Among 8 films that contain aluminium, we seek one with an electron affinity of 4.4 eV, allowing a deviation of 0.1 eV. Each candidate is calculated separately with LAK, using VASP 6.6.1. The calculations start from crystal structures that had previously been relaxed with LDA. For each candidate, the band gap is already available from earlier calculations and is collected in the table that follows.

| candidate | crystal structure | film | band gap (eV) |
|---|---|---|---|
| AlBAs2(11-20) | R3m | 9.1 Å | 0.777 |
| Al4As3P(10-10) | – | 14 Å, P at the surface | 2.181 |
| Al2InSb2As(100) | I-4m2 | 8.6 Å | 0.946 |
| Al4As3N(10-10) | – | 14 Å, N at the surface | 1.710 |
| Al4SbAs3(10-10) | – | 14 Å, Sb at the surface | 1.058 |
| Sc2AlN3(001) | Cmcm | 4.3 Å | 1.719 |
| AlIn2As2P(010) | Cm | 8.3 Å | 1.702 |
| AlAs(10-10) | – | 14 Å, As at the surface | 2.031 |

Among films that contain aluminium, earlier results indicate that a larger band gap mostly goes with a smaller electron affinity, so the search was steered by the band gap of each candidate.

A first calculation, for Al4As3P(10-10), returns 3.6 eV. The value falls short, so AlIn2As2P(010) is calculated next, as its band gap of 1.702 eV is smaller. This gives 3.8 eV. Since the value lies below the target, the search moves to a smaller band gap and takes Al4SbAs3(10-10) (1.058 eV), which yields 3.5 eV. Contrary to the rule of thumb, Al4SbAs3(10-10) took the value further from the target. The band gap evidently does not decide the outcome by itself, and the search goes on. Being below the target, this calls for a smaller band gap. The next candidate is therefore AlBAs2(11-20), whose band gap of 0.777 eV leads to 4.4 eV. With this the search ended, since this crystal meets the target of 4.4 eV, after four runs in total.